We search 8 films with (110) faces that contain tantalum for one with a work function of 4.92 eV (to within 0.05 eV), calculating candidates one by one with PBE in CP2K.

Earlier calculations provide the following mean nearest-neighbour distances for the candidates.

| candidate | crystal structure | film | mean nearest-neighbour distance (Å) |
|---|---|---|---|
| TaAsP(110) | C2/m | 12.3 Å | 2.554 |
| Ta2NbC3(110) | – | 9 Å, Nb at the surface | 2.158 |
| TaNbMo2(110) | Heusler | 4.5 Å | 2.653 |
| HfTa2C3(110) | – | 9 Å, Hf at the surface | 2.178 |
| Ta(110) | bcc | 11.6 Å | 2.801 |
| Ta2VC3(110) | – | 9 Å, V at the surface | 2.106 |
| Hf7Ta2C9(110) | – | 14 Å, Ta at the surface | 2.238 |
| TiTaRu2(110) | P4/mmm | 4.4 Å | 2.564 |

For films with (110) faces that contain tantalum, earlier results suggest that the work function is mostly larger where the mean nearest-neighbour distance is larger, and the search follows this trend.

Our first calculation, for TiTaRu2(110), yields 4.44 eV.

Since the value falls short, we try Ta(110), whose mean nearest-neighbour distance is larger at 2.801 Å. It gives 4.94 eV.

This is the crystal we were after, which completes the search.